To find which of 13 crystals of space group R3m has a band gap of 0.622 eV within 0.100 eV, we run PBE+U calculations in VASP, one candidate at a time. All calculations start from structures that had already been relaxed with PBEsol. Below we list the mean atomic mass, which is already available for all candidates.

\begin{tabular}{lr}
\hline
candidate & mean atomic mass (u) \\
\hline
BaTiO3 & 46.6 \\
ZnBe3Se2S2 & 39.3 \\
Mg2Zn3Te5 & 88.3 \\
TiZn3NiSiO8 & 32.8 \\
Mg5Hg2TeS6 & 60.2 \\
Zn5Hg2TeS6 & 74.9 \\
BiFeO3 & 62.6 \\
LiFeNi3AgO8 & 33.9 \\
Be5Hg2TeS6 & 54.7 \\
ScZnInO4 & 41.3 \\
Cd5Hg2TeS6 & 91.7 \\
TiZnNi3SiO8 & 31.8 \\
MnCdTeSe & 93.5 \\
\hline
\end{tabular}

Among crystals of space group R3m, earlier results indicate that the mean atomic mass and the band gap tend to move in opposite directions. This is used to guide the choice.

The first candidate is TiZn3NiSiO8, with a band gap of 3.114 eV.

Too high, so a higher mean atomic mass is called for. The next choice is Zn5Hg2TeS6, at 74.9 u, and it yields 0.000 eV.

From a linear estimate based on the last two results, the target lies at a mean atomic mass of about 66.5 u. Among those left, BiFeO3 is nearest (62.6 u) and gives 0.631 eV.

It therefore matches the target of 0.622 eV, and the search is complete.